Which of the crystals of the CdI2 type meets a target lattice parameter a

Which of 9 crystals of the CdI2 type has a lattice parameter a of 3.6908 Å, within 0.0300 Å? The lattice parameter a is calculated with SCAN+rVV10 in VASP, one candidate at a time. Here is the mean atomic mass of every candidate, which is known beforehand.

```
candidate  mean atomic mass (u)
CrTe2                     102.4
SnS2                       60.9
PtS2                       86.4
CoCl2                      43.3
VTe2                      102.0
PtO2                       75.7
NiO2                       30.2
PdO2                       46.1
Te2C                       89.1
```

Previous results for crystals of the CdI2 type point to a simple pattern. Where the mean atomic mass is higher, the lattice parameter a is mostly larger as well, and the search follows that. Candidate one is PtS2, and it gives 3.5298 Å. That is too low, so a crystal with a higher mean atomic mass is next: VTe2, whose mean atomic mass is 102.0 u. It gives 3.6898 Å. This is the crystal we were looking for, found after two runs.